Here we search among 12 crystals that contain tantalum for a band gap of 3.07 eV. A result within 0.20 eV counts as a match. We calculate the candidates one after another with HSEsol in VASP 6.6.1. Before these calculations, the crystal structures had been relaxed with r2SCAN. The following table gives the mean atomic mass of each candidate. These values are known before the search begins.

```
candidate  structure  mean atomic mass (u)
YTaPb2O6        Pmm2                    78
TaPbNO2       P4/mmm                    87
Ca2TaAlO6      Fm-3m                    38
TaPt          P4/mmm                   188
YTaNbAlO8         P2                    43
Ba2LaTaO6        R-3                    69
ScTaO4          C2/m                    48
TaNbN2         P-6m2                    75
Ba2ScTaO6      Fm-3m                    60
YTaNbInO8         P2                    50
ScTaPb2O6       Pmm2                    74
TaVO5           P2/m                    45
```

Let us use what is already known about crystals that contain tantalum. For these crystals, earlier results show that a higher mean atomic mass mostly comes with a smaller band gap, and this helps us decide which candidate to try.

1. The first candidate is Ba2LaTaO6. Its band gap comes out as 5.05 eV.
2. To bring the value down, a crystal with a higher mean atomic mass is needed. TaPbNO2, with a mean atomic mass of 87 u, gives 1.13 eV.
3. A straight line through the last two results puts the target at a mean atomic mass of about 78 u. Of the candidates left, YTaPb2O6 comes nearest, with 78 u, and it gives 3.00 eV.

YTaPb2O6 meets the target with 3.00 eV. The search took three runs.